This search goes through 9 films with (10-10) faces for a surface energy of 2.52 J/m², within 0.09 J/m². PET-MAD-S 1.6 calculations in UPET treat one candidate at a time. Earlier calculations give the mean nearest-neighbour distance of each candidate:

| candidate | crystal structure | film | mean nearest-neighbour distance (Å) |
|---|---|---|---|
| WB2(10-10) | P6_3/mmc | 7.6 Å | 1.88 |
| AlAgO2(10-10) | R-3m | 4.2 Å | 1.90 |
| AlN(10-10) | wurtzite | 5.4 Å | 1.79 |
| Hf3Sb2S3(10-10) | P-62m | 6.2 Å | 2.50 |
| CuCl(10-10) | wurtzite | 13.2 Å | 2.26 |
| K2HgAs(10-10) | P6_3/mmc | 9.0 Å | 3.11 |
| IrTe2(10-10) | CdI2 type | 10.2 Å | 2.61 |
| TiMoN2(10-10) | P-3m1 | 9.8 Å | 2.09 |
| Ga6SbAs5(10-10) | P31m | 18.2 Å | 2.46 |

For films with (10-10) faces, earlier results link a larger mean nearest-neighbour distance to a lower surface energy in most cases, which helps pick the next candidate.

1. IrTe2(10-10) comes first. Its surface energy is 0.73 J/m².
2. Too low. Next comes AlAgO2(10-10), with a smaller mean nearest-neighbour distance of 1.90 Å. Result: 2.52 J/m².

A match. Search finished after two runs.